The goal was to identify which of 12 crystals of two elements has a maximum zone-centre phonon frequency without LO shift of 181.99 cm⁻¹ to within 10.00 cm⁻¹. For this purpose, the maximum zone-centre phonon frequency without LO shift was calculated with PET-OMAD-S in UPET 0.3.1, one candidate after another. The mean atomic mass of each candidate is already known and is listed in the following table.

| candidate | mean atomic mass (u) |
|---|---|
| ZrV2 (cubic Laves) | 64.4 |
| Al3Ni2 (P-3m1) | 39.7 |
| BaZn (CsCl type) | 101.4 |
| ReMo2 (Fmmm) | 126.0 |
| Ta3Nb (Fm-3m) | 158.9 |
| ZrTa (Cmmm) | 136.1 |
| Si15C (Amm2) | 27.1 |
| ScAg (CsCl type) | 76.4 |
| SrGe2 (CdI2 type) | 77.6 |
| ScSe (rock salt) | 62.0 |
| BaPd (Cmcm) | 121.9 |
| MnCo2 (CdI2 type) | 57.6 |

For crystals of two elements, a higher mean atomic mass has mostly been found alongside a lower maximum zone-centre phonon frequency without LO shift in earlier results, which informed the order in which candidates were examined.

The search started with Si15C, whose maximum zone-centre phonon frequency without LO shift comes out as 665.27 cm⁻¹. The value exceeds the target, and we therefore selected Ta3Nb, whose mean atomic mass of 158.9 u is higher. Its calculation gives 183.09 cm⁻¹. This crystal is therefore the one sought, and the search ended after two runs.